We look for a lattice parameter c of 7.21 Å, within 0.10 Å, among 15 crystals with the wurtzite structure. Each candidate gets its own MACE-MPA-0 calculation in MACE.

The table lists the mean atomic mass of each candidate, which is already known:

\begin{tabular}{lr}
\hline
candidate & mean atomic mass (u) \\
\hline
WP & 107.4 \\
ZnO & 40.7 \\
InP & 72.9 \\
BN & 12.4 \\
HgTe & 164.1 \\
BP & 20.9 \\
AlSb & 74.4 \\
InAs & 94.9 \\
ZnSe & 72.2 \\
MgTe & 76.0 \\
BeSe & 44.0 \\
BAs & 42.9 \\
MnS & 43.5 \\
BeTe & 68.3 \\
CuCl & 49.5 \\
\hline
\end{tabular}

For crystals with the wurtzite structure, mean atomic mass and lattice parameter c mostly rise together in earlier results. A higher mean atomic mass thus points to a larger lattice parameter c. This rule is limited to crystals with the wurtzite structure. The first candidate is BeTe. Its lattice parameter c comes out at 6.65 Å. Below target. We move to a higher mean atomic mass and calculate MgTe, at 76.0 u. This gives 7.51 Å. Since the result is too high, the next choice is ZnSe, with a lower mean atomic mass of 72.2 u. The calculation gives 6.65 Å. The value falls short. A higher mean atomic mass should help, so AlSb (74.4 u) is next. It gives 7.17 Å. Its result lies within the tolerance of the target value, 7.21 Å. This crystal is the one sought.